Progress on a search of crystals of space group P4mm by mean nearest-neighbour distance

Among 14 crystals of space group P4mm, we want one with a mean nearest-neighbour distance of 1.82 Å, accepting a deviation of up to 0.03 Å. The candidates are run one by one with MACE-MPA-0 in MACE. The mean atomic mass is already known for each candidate and is listed in the table below.

```
candidate       mean atomic mass (u)
YTaCu2Si4                         64
Mg2In3As3                         77
Sr2Pd4SbAs2P                      90
BaCaTi2O6                         37
KTaAlBiO6                         55
Ta3V3N4                           75
LiSnH3                            26
LiSnO3                            35
Al2CoCu3                          51
CrBiO3                            62
CeB5C                             29
NaLiFe2Bi2                        93
BaSr3Sc2Nb2O12                    43
Zn4Te2SeS                         78
```

For crystals of space group P4mm, previous results suggest that the mean atomic mass and the mean nearest-neighbour distance tend to rise together: a higher mean atomic mass mostly means a larger mean nearest-neighbour distance. The search makes use of this. Our first calculation was for Zn4Te2SeS. Its mean nearest-neighbour distance is 2.55 Å. That is too high, so the next candidate should have a lower mean atomic mass. We chose CeB5C, whose mean atomic mass is 29 u, and it gives 1.80 Å. This crystal is the one we were looking for, so the search stops here.